Searching films with (111) faces for a target ionisation energy

Target: an ionisation energy of 5.9 eV, tolerance 0.2 eV, among 17 films with (111) faces. The calculations use r2SCAN in GPAW and treat one candidate at a time. The band gap of each candidate is known from earlier calculations and appears below.

| candidate | crystal structure | film | band gap (eV) |
|---|---|---|---|
| C(111) | diamond | 12.4 Å, H-capped | 3.1 |
| BaCl2(111) | fluorite | 12.5 Å | 6.1 |
| CaF2(111) | – | 9 Å, F at the surface | 7.6 |
| K2Te(111) | antifluorite | 4.8 Å | 2.5 |
| CdF2(111) | fluorite | 6.2 Å | 4.0 |
| Sn(111) | diamond | 3.8 Å, H-capped | 0.9 |
| Rb2SnCl6(111) | Fm-3m | 17.5 Å | 3.2 |
| Rb2SnBr6(111) | Fm-3m | 6.1 Å | 2.2 |
| Cs2SnBr6(111) | Fm-3m | 12.5 Å | 2.0 |
| Rb2S(111) | antifluorite | 13.6 Å | 2.2 |
| Mg2Si(111) | antifluorite | 3.7 Å | 1.2 |
| Ca3Cl2F4(111) | – | 9 Å, Cl at the surface | 6.1 |
| K2S(111) | antifluorite | 12.9 Å | 2.6 |
| Mg3P2(111) | Pn-3m | 10.4 Å | 1.8 |
| Rb2TeCl6(111) | Fm-3m | 12.2 Å | 2.9 |
| Na2PtH6(111) | Fm-3m | 12.5 Å | 4.2 |
| Cs2TeI6(111) | Fm-3m | 13.4 Å | 1.8 |

In films with (111) faces, a larger band gap usually comes with a higher ionisation energy, according to earlier results. The search relies on this.

The search begins with BaCl2(111), whose ionisation energy is 7.4 eV.

The value is too high. Next comes Na2PtH6(111), with a smaller band gap of 4.2 eV, and it gives 6.0 eV.

This crystal meets the target of 5.9 eV. The search ends after two runs.